Worked exercise: finding the biaxial strain in the (0001) plane that gives Sn3PO4F3 (R3) a chosen density

Problem: at which biaxial strain in the (0001) plane does the density of Sn3PO4F3 (R3) reach 4.003 g/cm³, within 0.007 g/cm³? We answer this with calculations using PET-OMat-S in UPET. Runs are possible only at the settings -1, -0.5, 0, +0.5 and +1 %.

Start with a run at 0 %. This gives 4.081 g/cm³.

We have a value that is too high. It is known that stretching a crystal usually lowers its density. That points the search toward +1 %. With +1 % we obtain 4.003 g/cm³. This lies within the tolerance, so we are done.